**Finding the biaxial strain in the (001) plane that gives CoSi (P2_13) the wanted density**

To find out which biaxial strain in the (001) plane brought the density of CoSi (P2_13) to 7.209 g/cm³ (within 0.020 g/cm³), I did a series of calculations in VASP with PBEsol. The calculations could only be run at -4.5, -3, -1.5 and 0 %.

At 0 %, the first result was 6.849 g/cm³. Since stretching a crystal usually lowers its density and the current value was too low, the next run went to -3 %. That run gave 7.091 g/cm³. The last two runs, joined by a straight line, pointed to about -4.5 %. The closest setting I could use was -4.5 %, and it gave 7.200 g/cm³. That was within the tolerance of the target, so the search stopped there.